Which biaxial strain in the (001) plane gives CsMgF3 (cubic perovskite) the desired band gap

We seek the biaxial strain in the (001) plane that brings the band gap of CsMgF3 (cubic perovskite) to 9.07 eV. The tolerance is 0.01 eV. Calculations use HSE06@PBE in GPAW. The structures come from an earlier relaxation with PBEsol. Calculations are available only at 0, +0.8, +1.6 and +2.4 %.

Run one uses 0 % and gives 9.15 eV. The search began at an end of the available settings. That result exceeds the target. The next candidate is +0.8 %, on the only side left. It yields 9.06 eV. The result lies within the tolerance. The search ends after two runs.